Picking a crystal by its longitudinal speed of sound from crystals of four elements

I look among 16 crystals of four elements for one with a longitudinal speed of sound of 6.2 km/s, within 0.1 km/s. Each candidate is calculated separately with MACE-MPA-0 in MACE 0.3.16. Earlier calculations give the mean nearest-neighbour distance for each candidate, as listed here.

```
candidate            mean nearest-neighbour distance (Å)
WMoSi2Ge2 (P4mm)                                   2.618
AlIn2P2N (P3m1)                                    2.299
CoPt3Si3Ge (Pm)                                    2.402
Sr2CaPbO (P4/mmm)                                  2.741
SrZnAl2As (P3m1)                                   2.652
Li6BiSbO8 (P2)                                     2.058
Mn2GaCdNi4 (R-3m)                                  2.488
Cr3Fe3Ni2N2 (P-4m2)                                2.024
Ti5Mo2C3N4 (Cm)                                    2.104
TiAlMoC (P6_3mc)                                   2.259
La4ZrSi2O12 (R-3)                                  1.972
Pd3PtSi2Ge2 (Pm)                                   2.474
Hf2VRuO8 (Cmm2)                                    2.002
Li4SiGeS6 (Cm)                                     2.245
KScSn2O6 (Amm2)                                    2.111
Al3InCd2O8 (R-3m)                                  2.002
```

In earlier results for crystals of four elements, the mean nearest-neighbour distance and the longitudinal speed of sound mostly move in opposite directions: a larger mean nearest-neighbour distance usually means a lower longitudinal speed of sound. I let this guide the search. Starting with Li4SiGeS6, I find 5.0 km/s. This is too low, so I take a crystal with a smaller mean nearest-neighbour distance next: Cr3Fe3Ni2N2, whose mean nearest-neighbour distance is 2.024 Å. It gives 7.0 km/s. The last two results, joined by a straight line, point to a mean nearest-neighbour distance of about 2.112 Å. I pick KScSn2O6, the nearest remaining candidate with 2.111 Å, which gives 6.3 km/s. With this result I have found the crystal I was looking for.